Tuning the lattice parameter a of CoSi (CsCl type) by share of Co replaced by Pt

At which share of Co replaced by Pt does the lattice parameter a of CoSi (CsCl type) reach 2.754 Å, within 0.005 Å? This was determined by PBEsol calculations in VASP. The available settings are limited to 0, 6.25, 12.5 and 25 %.

A first calculation at 6.25 % gives a value of 2.776 Å.

This is above the target. Since a single run does not show which direction to take, a second run is made at 12.5 %, giving 2.798 Å.

A linear estimate from the last two results places the target near 0.0 %, so the next run is made at 0 %, yielding 2.753 Å.

This value meets the target within the tolerance, and the search is therefore complete.